The question addressed here is at which biaxial strain in the (001) plane the effective electron mass of Si2CN4 (Aea2) comes to 0.88 mₑ within 0.01 mₑ. Calculations with PBEsol in SIESTA provide the answer. The crystal structures were relaxed beforehand with PBE. Calculations are available only at the settings -2, -1, 0 and +1 %.

A first calculation at 0 % yields 1.00 mₑ. As the value exceeds the target and the direction of change is not yet known, a further run at -2 % is made. It yields 0.88 mₑ. The setting -2 % satisfies the target, giving 0.88 mₑ. In total, two runs were made.